The question was which biaxial strain in the (001) plane brings the strain normal to the plane of CoNiIrSi6 (I4mm) to 2.1 %, give or take 0.4 %. I answered it with PET-MAD-S 1.6 runs in UPET. Keep in mind that the settings are limited to -3, -1.5, +1.5 and +3 %.

I began with a run at −3 %. It came out at 3.9 %.

We are too high at this point. It is known that a crystal that is stretched in a plane usually gets thinner across it. That points to +1.5 %, which gives −1.8 %.

A straight line through the two latest results hits the target near −1.6 %. The nearest setting is −1.5 %, and there the result was 1.9 %.

This lies within the tolerance of the target. The search took three runs.